At which strain along [100] under uniaxial stress does the band gap of LiMnRhO4 (Imma) reach 0.796 eV, within 0.004 eV? Calculations with r2SCAN in VASP answer this. The structures used here are those relaxed with PBEsol. Calculations are available only at -2, -1, 0, +1 and +2 %.

The first run, at 0 %, gives 0.765 eV.

Too low. One run gives no direction, so a second is made at +2 %: 0.716 eV.

The last two runs, joined by a straight line, reach the target at about −1.3 %. The run at −1 %, the nearest setting, yields 0.788 eV.

Not far enough yet. Continuing to −2 % gives 0.798 eV.

The result is within the tolerance, so the search stops here, after four runs.

Interpolated between runs, 0.796 eV corresponds to about −1.80 %.